Among 8 crystals that contain rhenium, which has an effective electron mass of 1.6 mₑ? We accept a deviation of 0.1 mₑ. The effective electron mass comes from PBE calculations in VASP, one candidate at a time.

Earlier calculations give the minimum direct gap of each candidate:

```
candidate,minimum direct gap (eV)
NaReS4 (I4_1/amd),0.436
TlReS4 (I4_1/amd),1.123
CsReS4 (I4_1/amd),1.240
CsReO4 (I4_1/amd),4.148
CsReSe4 (I4_1/amd),0.660
NaReO4 (I4_1/a),3.589
BaCaRe2H18 (P-3m1),3.558
Ba2LiReO6 (Fm-3m),1.874
```

For crystals that contain rhenium, earlier results show that a larger minimum direct gap mostly goes with a larger effective electron mass. This guides the choice. First comes Ba2LiReO6, with a result of 1.0 mₑ. The result falls short of the target, so a larger minimum direct gap is needed. NaReO4 has 3.589 eV and gives 3.2 mₑ. This lies above the target. We move to a smaller minimum direct gap and pick BaCaRe2H18 (3.558 eV). It gives 1.6 mₑ. This is the crystal we looked for.